# Search over pressure for the minimum direct gap of GaBN2 (P-62m)

Sought: the pressure that gives GaBN2 (P-62m) a minimum direct gap of 2.176 eV ± 0.010 eV. Method: vdW-DF. Program: SIESTA 5.4.2. The crystal structures were relaxed beforehand with r2SCAN+rVV10. Calculations are available only at 0, 0.5, 1 and 2 GPa.

The first run, at 0 GPa, gives 2.377 eV. The value from the first run, taken at the outermost setting, was too high. This left one side of the range open, and 1 GPa was tried next, with the result 2.271 eV. A straight line through the last two results puts the target near 1.90 GPa. At 2 GPa, the nearest setting available, the value is 2.183 eV. This meets the target within the tolerance. No further runs were made.